### Looking through crystals of space group P4/mmm that contain tungsten for a crystal with a given mean nearest-neighbour distance

Among 10 crystals of space group P4/mmm that contain tungsten, we look for a mean nearest-neighbour distance of 2.6176 Å, give or take 0.0300 Å. The candidates are calculated one after another using PET-OMAD-S in UPET 0.3.1.

Here are the candidates together with their known mean atomic mass.

| candidate | mean atomic mass (u) |
|---|---|
| WSO2 | 62.0 |
| SrHf2W2S6 | 91.3 |
| TiTaAl5W | 68.4 |
| TiRu2W | 108.5 |
| TaW2Mo | 161.1 |
| WMoS6 | 59.0 |
| ReWO6 | 58.3 |
| Ta5W4Mo | 173.6 |
| WMo | 139.9 |
| CaHf2W2S6 | 87.0 |

Earlier results give us a hint for crystals of space group P4/mmm that contain tungsten. Those whose mean atomic mass is higher mostly have a mean nearest-neighbour distance that is larger, so we pick candidates with that in mind.

The search begins with CaHf2W2S6, which gives 2.4983 Å. With the result below the target, the next choice is TiRu2W, which has a higher mean atomic mass of 108.5 u. Its result is 2.6202 Å. With this result within the tolerance, we have found our crystal after two runs in total.